**Adjusting biaxial strain in the (110) plane to reach a target mean nearest-neighbour distance for K3Ta2NbO9 (P4/mmm)**

Using PBEsol in GPAW, I search for the biaxial strain in the (110) plane that gives K3Ta2NbO9 (P4/mmm) a mean nearest-neighbour distance of 2.1607 Å, with a tolerance of 0.0010 Å. Only the following settings can be used for a run: -1, 0, +1 and +2 %.

My first run is at 0 % and gives 2.1563 Å. The value so far is too low. Since stretching a crystal usually moves its atoms apart, I moved to +1 %, which gave 2.1606 Å. The search is complete after two runs, as the result falls within the tolerance.